Which of 13 crystals of three elements has a formation energy of -2.106 eV/atom, within 0.080 eV/atom? We calculated the formation energy for one candidate at a time with PBEsol+D3 in SIESTA.

Earlier calculations give the mean nearest-neighbour distance of each candidate:

| candidate | mean nearest-neighbour distance (Å) |
|---|---|
| MgZnO2 (R-3m) | 2.102 |
| Sb4Se3S3 (C2/m) | 2.740 |
| Mg6SiGe2 (Immm) | 2.735 |
| RbHS (P2_1/m) | 1.913 |
| Cd5Te4Se (I-4) | 2.705 |
| Mg3H4O5 (P-3m1) | 1.353 |
| K3ZnH5 (I4/mcm) | 2.104 |
| GaAgO2 (P6_3/mmc) | 2.018 |
| Mg3PbF8 (Pm-3m) | 2.234 |
| Ga5Sb4P (Imm2) | 2.535 |
| NaClO3 (P2_1/m) | 1.698 |
| SiSn3O8 (C2/m) | 1.910 |
| Bi2Te2Se (R-3m) | 3.057 |

The choice is guided by earlier results for crystals of three elements: in these, a larger mean nearest-neighbour distance usually comes with a higher formation energy.

The first candidate is Mg6SiGe2, with a formation energy of -0.262 eV/atom. Too high. A smaller mean nearest-neighbour distance should help, so SiSn3O8 (1.910 Å) comes next, giving -1.920 eV/atom. Above the target, hence a smaller mean nearest-neighbour distance: NaClO3, with 1.698 Å, gives -0.942 eV/atom. The rule of thumb fails for NaClO3, whose result moved away from the target. Clearly the mean nearest-neighbour distance is not the whole story, and the search continues. A crystal with a smaller mean nearest-neighbour distance is required because the result lies above the target. Mg3H4O5, with a mean nearest-neighbour distance of 1.353 Å, is calculated next and gives -2.138 eV/atom. So this is the one, and the search is complete after four runs.